### Finding a target effective hole mass among crystals that contain sulfur

Target effective hole mass: 0.31 mₑ, within 0.02 mₑ. Candidates: 11 crystals that contain sulfur. Calculated one by one, LDA, SIESTA. Minimum direct gap of the candidates, from earlier calculations:

| candidate | minimum direct gap (eV) |
|---|---|
| Na3AsS3 (R3c) | 2.2 |
| AlSiPS (P3m1) | 1.8 |
| GaInS2 (R3m) | 0.9 |
| Ga2In6Se5S3 (Pm) | 0.5 |
| Zn4TeSe2S (P3m1) | 0.4 |
| Zn6Se5S (P3m1) | 1.6 |
| RbBiS2 (R-3m) | 1.6 |
| Ga3InSe3S (P3m1) | 0.6 |
| Mg3Zn3TeSe3S2 (P31m) | 1.8 |
| B2CS (R3m) | 2.8 |
| Mg5Se4S (Immm) | 1.8 |

We pick using a trend seen before in crystals that contain sulfur. Those with a larger minimum direct gap mostly have a larger effective hole mass. The trend is not assumed beyond crystals that contain sulfur.

Ga2In6Se5S3 first. Result: 0.15 mₑ.

Under target, so larger minimum direct gap next. Candidate GaInS2, minimum direct gap 0.9 eV. Result: 0.25 mₑ.

Too low a result points to a larger minimum direct gap, and Zn6Se5S, at 1.6 eV, is calculated next, yielding 0.30 mₑ.

This is the crystal we were looking for. The search ends.